Using PET-OMat-S in UPET, we went through 10 crystals that contain germanium one candidate at a time, looking for one with a maximum zone-centre phonon frequency without LO shift of 390.37 cm⁻¹, within 20.00 cm⁻¹.

The following table collects the volume per atom for each candidate, as obtained in earlier calculations.

| candidate | structure | volume per atom (Å³) |
|---|---|---|
| Cs2GePbCl6 | P4/mmm | 34.33 |
| SiGePb | C2/m | 27.90 |
| TiTaSiGe | Pmm2 | 16.10 |
| Ge3SnS4 | Cmmm | 21.34 |
| HfSi3Ge2C2 | Pm | 15.24 |
| Hf3GeSnC3 | P3m1 | 18.20 |
| Sc2Ge2Te3Se2 | Cm | 27.39 |
| TiCo6Si3Ge3 | P-6m2 | 12.33 |
| Fe3GeC | Pm-3m | 10.32 |
| ZnGeN2 | Ima2 | 13.85 |

For crystals that contain germanium, earlier results indicate that the maximum zone-centre phonon frequency without LO shift is mostly lower where the volume per atom is larger. We rely on this when choosing candidates. The search starts with Cs2GePbCl6, which gives 229.85 cm⁻¹. The result falls short of the target, which points to a smaller volume per atom. We therefore take SiGePb (27.90 Å³) and obtain 387.04 cm⁻¹. This meets the target of 390.37 cm⁻¹ within the tolerance, so the search ends with this crystal.